The target is a density of 4.53 g/cm³, within 0.30 g/cm³. The candidates are 16 crystals of space group Amm2. Each run uses SevenNet-0 in SevenNet 0.13.0 on one candidate. The candidates and their known mean atomic mass are listed below.

```
candidate      mean atomic mass (u)
CrWSi2Ge2                     72.88
Zr3HfO8                       48.35
SiGe6Pb                       83.88
Ga3InSb4                     101.38
GeSiO3                        29.74
Ga3InBiAs3                    94.72
Hf3CoRu2B3                    92.11
Zr3HfSe8                      90.33
Sr3ZnHF7                      38.52
KScHf2O6                      53.70
Zr3HfS8                       59.05
NbMoO5                        38.41
PdPt5SiGe2                   139.46
MgZnSn4O10                    45.28
In2Cu3Sn                      89.83
ZnSnPb6Te5Se3                143.89
```

Among crystals of space group Amm2, a higher mean atomic mass mostly goes with a higher density. The search uses this to pick candidates.

1. The search starts with PdPt5SiGe2. The result is 14.88 g/cm³.
2. Too high a value calls for a lower mean atomic mass. The next candidate is GeSiO3, at 29.74 u. The result is 3.98 g/cm³.
3. A linear estimate gives about 35.28 u for the mean atomic mass. Among the remaining crystals, NbMoO5 at 38.41 u is nearest. It gives 4.49 g/cm³.

The result matches the target of 4.53 g/cm³ within the tolerance. The search ends with this crystal.